Among 12 crystals of space group R3m, one with a Fermi velocity of 6.84 ×10⁵ m/s to within 0.10 ×10⁵ m/s is sought. Each candidate in turn is calculated with AM05 in VASP 6.6.1. Previous calculations provide the mean nearest-neighbour distance for all candidates.

| candidate | mean nearest-neighbour distance (Å) |
|---|---|
| TiNbCN | 2.1474 |
| TiWCN | 2.1129 |
| TaCrCN | 2.0776 |
| NbSiC2 | 1.9554 |
| ZrTaCN | 2.2198 |
| TiTaCN | 2.1488 |
| TaVSiC | 2.2039 |
| TiVCN | 2.0702 |
| ZrMoCN | 2.1949 |
| HfMoCN | 2.1773 |
| B2SbN | 1.7733 |
| TiMoCN | 2.1075 |

Earlier results for crystals of space group R3m show that those with a larger mean nearest-neighbour distance mostly have a higher Fermi velocity. This relation guides the choice among the candidates. TiWCN is taken first, with a result of 6.32 ×10⁵ m/s. To raise the value, a crystal with a larger mean nearest-neighbour distance is needed. TiTaCN, with 2.1488 Å, gives 6.80 ×10⁵ m/s. The value matches 6.84 ×10⁵ m/s within the tolerance, so this is the crystal sought.